**The shear strain between [110] and [001] that gives GeO2 (rutile) a chosen mean nearest-neighbour distance**

This entry finds the shear strain between [110] and [001] at which the mean nearest-neighbour distance of GeO2 (rutile) reaches 1.889 Å, within 0.001 Å. Calculations with PBE in VASP 6.6.1 supply each value. Runs are possible at 0, +1.5, +3 and +4.5 % only.

Starting at 0 %, the calculation gives 1.901 Å. The first result, from a setting at the end of the range, lies above the target. The remaining settings all lie on one side, and the search picks +3 % from them. This run returns 1.890 Å. This meets the target of 1.889 Å within the tolerance, so no further run follows.